The task here is to find the biaxial strain in the (0001) plane at which the volume per atom of GaIn3Te2Se2 (P3m1) comes to 32.14 Å³, within 0.05 Å³. We answer it by calculation with rev-vdW-DF2 in VASP 6.6.1. For this question the available settings are 0, +0.8, +1.6 and +2.4 %, and the answer must be drawn from among them.

A first calculation at 0 % yields 31.78 Å³.
The value so far is too low. Since stretching a crystal usually gives it more volume, the next setting lies on the side that corrects this, and it is +1.6 %. It gives 32.48 Å³.
The last two runs, joined by a straight line, point to roughly +0.82 %. At +0.8 %, the nearest available setting, the result is 32.15 Å³.
The result meets the target of 32.14 Å³ within the tolerance, which ends the search after three runs.

It is useful to see the whole sequence at once, and the table below gives each run in the order in which it was made.

```
strain (%)  volume per atom (Å³)
0                          31.78
1.6                        32.48
0.8                        32.15
```